The mean nearest-neighbour distance of TaNbWMoN4 (Pmm2) depends on the shear strain between [100] and [010]. Which shear strain between [100] and [010] gives 2.1844 Å, within 0.0010 Å? r2SCAN calculations in VASP are used to find out. Runs are available only at 0, +1.5, +3 and +4.5 %.

Run 1 at 0 % gives 2.1935 Å. The first run used the setting at the end of the range, and its value was too high. Only settings on one side remain. The next run uses +3 % and gives 2.1751 Å. A straight line through the last two runs reaches the target at about +1.5 %. The nearest setting available is +1.5 %. It gives 2.1846 Å. This is within the tolerance. The search ends.

Runs, in the order made:

```
strain (%)  mean nearest-neighbour distance (Å)
0                                        2.1935
3                                        2.1751
1.5                                      2.1846
```